**Finding the pressure at which BaZrAl2O6 (R32) reaches a set lattice parameter c**

Question: at which pressure does the lattice parameter c of BaZrAl2O6 (R32) reach 13.11 Å, within 0.02 Å? I answer it with r2SCAN calculations in VASP. Runs are possible at 0, 3, 6 and 12 GPa only, so I have to work with those points.

Starting point: 0 GPa, giving 13.14 Å.

The last result is too high, and pressure usually shortens the lattice parameters. I therefore chose 3 GPa as the next setting. Result: 13.05 Å. Search finished with no setting inside the tolerance. 0 GPa and 3 GPa sit next to each other and their results enclose 13.11 Å. The better of the two is 0 GPa, giving 13.14 Å. A straight line through both results crosses 13.11 Å at about 1.0 GPa.